### Which biaxial strain in the (100) plane gives the wanted electronic permittivity for HfTiPb2O6 (P4mm)

The task is to find the biaxial strain in the (100) plane at which the electronic permittivity of HfTiPb2O6 (P4mm) reaches 6.244, within 0.010. Calculations with PBE in VASP 6.6.1 answer it. Settings are fixed in advance. They are -1.5, -0.75, 0, +0.75 and +1.5 %, and runs are possible at these only.

First run: at +1.5 %, the value is 6.148.

No setting lies past the one used first. That first value was too low. The search can therefore move in one direction only. It moves to 0 %, which gives 6.265.

The target lies between the results at 0 % and +1.5 %. The next run is at +0.75 %, between them. It gives 6.206.

Settings 0 % and +0.75 % are adjacent. One result lies above 6.244 and the other below. Neither falls within the tolerance. The search stops here. The nearest result is 6.265, from 0 %. A straight-line estimate for the target is about +0.27 %.